Runs with r2SCAN in VASP determine at which biaxial strain in the (110) plane the volume per atom of MgZnO2 (P4/mmm) comes to 9.62 Å³, within 0.01 Å³. Runs are possible only at the following settings: 0, +0.8, +1.6 and +2.4 %.

At +2.4 % the result is 9.80 Å³.

The value so far is too high. Since stretching a crystal usually gives it more volume, the next run uses +0.8 %, which gives 9.62 Å³.

That meets the target: +0.8 %, with 9.62 Å³.